The aim is to find the biaxial strain in the (0001) plane at which the volume per atom of HfCd2 (P6_3/mmc) reaches 19.619 Å³, within 0.050 Å³. This is determined by calculations with PBEsol in Quantum ESPRESSO. The setting can take only the values -2, -1, 0, +1 and +2 %, and no others are available for calculation.

At +1 %, the first run yields 20.400 Å³.

At this stage the result was too high. It is known that stretching a crystal usually gives it more volume. Accordingly, the search moved to -1 %, where the calculated value was 19.895 Å³.

Drawing a straight line through the two latest results gives about -2.1 % for the target. The run is made at -2 %, the nearest available setting, and yields 19.644 Å³.

This result lies within the tolerance, and the search ended.

In order of execution, the runs were as follows.

```
strain (%)  volume per atom (Å³)
1                         20.400
-1                        19.895
-2                        19.644
```